Finding the thickness of a hydrogen-capped film with (111) faces that gives Si (diamond) the band gap we want

Here is how I looked for the thickness of a hydrogen-capped film with (111) faces that brings the band gap of Si (diamond) to 1.54 eV, within 0.02 eV. All runs used GLLB-SC in GPAW. The crystal structures were relaxed with PBE before these calculations. The setup allows runs at 9.5, 12.6, 15.8 and 18.9 Å, but not at any other setting.

I started at 9.5 Å, which gave 1.86 eV. After the first result came back too high at an end of the range, the search could only go one way. 15.8 Å was next in line and returned 1.54 eV. This lands close enough to the target of 1.54 eV, and the search ended after two runs.